The aim was to identify the biaxial strain in the (001) plane at which Ba2TiNbO6 (P4/mmm) has a volume per atom of 13.015 Å³, within 0.040 Å³. To this end, LDA calculations were carried out with SIESTA. The search is limited to the values -2, -1, 0, +1 and +2 %, at which calculations can be performed.

A value of 12.828 Å³ resulted from the initial run at 0 %. The value obtained so far was too low. Since stretching a crystal usually gives it more volume, the search moved to +2 %, which gave 13.201 Å³. A linear estimate based on the last two results places the target near +1.0 %. The closest available setting is +1 %, at which 13.011 Å³ was obtained. The target of 13.015 Å³ is thus met within the tolerance, and the search was concluded after three runs.